The aim was to find the share of Sr replaced by Ba for which SrZrO3 (Pnma) has a lattice parameter b of 8.46 Å, to a tolerance of 0.01 Å. Calculations were carried out with PBE in Quantum ESPRESSO. Runs are available at 0, 25, 50, 75 and 100 % and at no other settings.

The search started at 75 %, where the value obtained was 8.40 Å. The value is too low, and one point alone does not indicate the direction of the trend. A second run at 100 % gave 8.46 Å. With this value inside the tolerance, the search was concluded.